Sought is the strain along [0001] under uniaxial stress at which Al3GaO6 (R3) has a minimum direct gap of 4.67 eV (within 0.01 eV). Calculations with PBEsol in VASP are used for this. Only the settings 0, +1, +2 and +3 % can be used for the runs.

First, 0 % is tried. This gives 4.85 eV. Too high a value was returned by the first run, made at an extreme setting. This left settings on a single side, of which +1 % was taken next. It gave 4.77 eV. A straight line through the last two runs reaches the target at about +2.2 %. The nearest available setting, +2 %, gives 4.68 eV. This result is accepted, as it falls within the tolerance of the target. The search required three runs.